# Matching a target elastic constant C12 within crystals of space group P2_13

Among 11 crystals of space group P2_13, we searched for one with an elastic constant C12 of 131 GPa, within 3 GPa, calculating the elastic constant C12 with PET-MAD-S 1.6 in UPET for one candidate at a time.

Values of the mean nearest-neighbour distance from earlier calculations were available for all candidates and are given below.

| candidate | mean nearest-neighbour distance (Å) |
|---|---|
| AlRu | 2.4707 |
| IrSi | 2.4357 |
| PtSbAs | 2.5776 |
| PdSi | 2.5381 |
| BaPtPb | 2.9016 |
| FeSi | 2.2544 |
| RuGe | 2.4319 |
| OsPb | 2.7622 |
| CoSi | 2.2788 |
| RuSi | 2.3773 |
| BeAu | 2.5131 |

Candidates were chosen according to earlier findings for crystals of space group P2_13, in which a larger mean nearest-neighbour distance mostly accompanied a lower elastic constant C12. We began with FeSi, which gave 136 GPa. This result was too high, so a crystal with a larger mean nearest-neighbour distance was taken next: CoSi, with 2.2788 Å, gave 135 GPa. Since the value exceeded the target, the next candidate was chosen with a larger mean nearest-neighbour distance. The calculation for RuSi (2.3773 Å) yielded 133 GPa. This value fell within the tolerance, so the crystal was accepted and the search was concluded.